# Search over share of Ge replaced by Si for a target lattice parameter b in BaGeO3 (P2_12_12_1)

At which share of Ge replaced by Si does the lattice parameter b of BaGeO3 (P2_12_12_1) come to 5.732 Å, within 0.005 Å? Calculations with MACE-MPA-0 in MACE are used to answer this. Only the settings 0, 25, 50, 75 and 100 % were available for the runs.

A first run is made at 75 % and gives 5.698 Å. Since the value is below the target and a single run gives no direction, a second run follows at 100 %, giving 5.673 Å. The last two runs, joined by a straight line, point to about 41 %. The run is made at 50 %, the nearest available setting, with a result of 5.731 Å. With this value inside the tolerance, the search stops after three runs.